Finding the thickness of a film with (10-10) faces that gives TiCuSn (P6_3mc) the right mean nearest-neighbour distance

This search looks for the thickness of a film with (10-10) faces that brings the mean nearest-neighbour distance of TiCuSn (P6_3mc) to 2.710 Å, to within 0.002 Å, using PBE in VASP. Because runs can only be performed at 3.8, 7.7, 11.5 and 15.3 Å, the question comes down to choosing among these settings.

Starting at 15.3 Å, the calculation returns 2.671 Å. Since the opening run was already at an extreme setting and fell short, the search could only move in one direction from there. It turned next to 7.7 Å, which yields 2.681 Å. Since the last step was on course but too small, the next run is placed further along, at 3.8 Å, and yields 2.710 Å. That falls inside the tolerance, which brings the search to a close.